What share of N replaced by C gives Nb2N (P-31m) the volume per atom we are after

You wanted to know what share of N replaced by C brings the volume per atom of Nb2N (P-31m) to 13.76 Å³, give or take 0.03 Å³. I ran optB88-vdW calculations in SIESTA to find out. We can run at 0, 33.3, 66.7 and 100 %, but not at anything in between or beyond those.

To begin with I did a run at 100 % and got 14.17 Å³. The first run used a setting at one end of the range, and its result was too high. That leaves only the settings on one side, so I tried 33.3 % next, which gave 13.78 Å³. That falls within the tolerance, so no further runs were needed.